We have 10 crystals that contain oxygen, and we want the one whose density comes to 6.2 g/cm³, give or take 0.1 g/cm³. Each candidate gets its own r2SCAN+rVV10 calculation in the unnamed plane-wave code.

The mean atomic mass is known for each crystal on the list:

| candidate | structure | mean atomic mass (u) |
|---|---|---|
| MgO | rock salt | 20.2 |
| Mg5CdPb6O12 | I4mm | 69.5 |
| ZrSiO4 | I4_1/amd | 30.6 |
| Ca2SnO4 | Pbam | 37.6 |
| SiGeO4 | P6_3mc | 27.5 |
| ZrSiO4 | I4_1/a | 30.6 |
| TiO2 | rutile | 26.6 |
| MgPbO2 | P4mm | 65.9 |
| SrTiO3 | cubic perovskite | 36.7 |
| Ga2Fe2O5 | P-3m1 | 36.8 |

Earlier results for crystals that contain oxygen show that those with a higher mean atomic mass mostly have a higher density, and we use this to guide the choice.

We begin with MgO. The calculation gives 3.6 g/cm³.

This is below the target. The next crystal is MgPbO2, whose mean atomic mass of 65.9 u is higher. It gives 6.2 g/cm³.

That matches the target of 6.2 g/cm³, and we can stop after two runs.